### Finding a wanted effective electron mass among crystals that contain aluminium

We search 9 crystals that contain aluminium for one with an effective electron mass of 0.14 mₑ to within 0.01 mₑ, running PBEsol calculations in the unnamed code one candidate at a time.

Earlier work has given us the band gap for all candidates, shown in the following table.

| candidate | band gap (eV) |
|---|---|
| Al3GaGeSb2Te (Cm) | 0.630 |
| AlIn3N4 (Pm) | 0.365 |
| Al2GaInSbAs3 (P1) | 0.353 |
| YAlN2 (P-6m2) | 0.398 |
| Sc4AlGa2InN8 (P2/m) | 0.779 |
| Al6AsP5 (P3m1) | 1.169 |
| Al2Ga3InN6 (P3m1) | 1.101 |
| Al2Ga4As3P3 (P3m1) | 0.982 |
| AlInBN3 (P3m1) | 1.048 |

For crystals that contain aluminium, earlier results suggest a simple guide: a larger band gap usually comes with a larger effective electron mass.

We start with Al2Ga4As3P3, whose effective electron mass comes out as 0.18 mₑ. With the result above the target, the next choice is Sc4AlGa2InN8, which has a smaller band gap of 0.779 eV. Its result is 0.38 mₑ. With Sc4AlGa2InN8, the result went the wrong way, so the band gap clearly is not the whole story. We keep searching. We need to come down, so we try a smaller band gap: Al2GaInSbAs3 at 0.353 eV, which gives 0.04 mₑ. A straight line through the last two results puts the target at a band gap of about 0.478 eV. Of the crystals left, YAlN2 comes nearest, at 0.398 eV, and gives 0.14 mₑ. This is close enough, so the search ends with this crystal after four runs.